Finding the share of Hf replaced by Nb that gives HfC (rock salt) the wanted density of states near the Fermi level

At which share of Hf replaced by Nb does the density of states near the Fermi level of HfC (rock salt) reach 0.250 states/eV per atom, within 0.010 states/eV per atom? I answer this question with PBEsol calculations in VASP. For this question, I am limited to 0, 33.3, 66.7 and 100 %.

At 100 % the calculation gives 0.359 states/eV per atom. My first run used a setting at the end of the range, and its value came out too high. Only settings on one side remain, so I try 66.7 % next, which gives 0.304 states/eV per atom. If I draw a straight line through the last two results, it meets the target near 34 %. I run the closest available setting, 33.3 %, and obtain 0.248 states/eV per atom. With this I have reached 0.250 states/eV per atom within the tolerance, after three runs in all.